This section determines the pressure required for NiRuSi4 (R-3m) to reach a density of 5.483 g/cm³ within 0.020 g/cm³. All runs were performed in GPAW 26.7.0 at the PBEsol level. Of all conceivable settings, runs are possible only at 0, 3, 6 and 12 GPa.

The first setting tested was 0 GPa, giving 5.391 g/cm³.

As the result is too low and pressure raises the density, the search was moved accordingly. With 6 GPa, 5.576 g/cm³ was obtained.

From a straight line through the last two points, the target is expected at approximately 3.0 GPa, so the nearest available setting, 3 GPa, was used next, giving 5.487 g/cm³.

With this result inside the tolerance, the search was concluded after three runs.

The runs are summarised below in chronological order.

```
pressure (GPa),density (g/cm³)
0,5.391
6,5.576
3,5.487
```